Dependence of the effective hole mass of ZnH2SO5 (P-1) on biaxial strain in the (100) plane

This section determines the biaxial strain in the (100) plane for which the effective hole mass of ZnH2SO5 (P-1) is 2.072 mₑ within 0.010 mₑ. All runs use PBEsol in VASP 6.6.1. Runs are available at -3.6, -2.4, -1.2 and 0 % and at no intermediate or further settings.

The run at 0 % is the first and gives 1.948 mₑ.

The first run used a setting at one end of the available range, and the result was too low. Only settings on one side are therefore left, and -2.4 % was run next. It gave 2.066 mₑ.

This meets the target within the tolerance. The search stops here, with two runs made in total.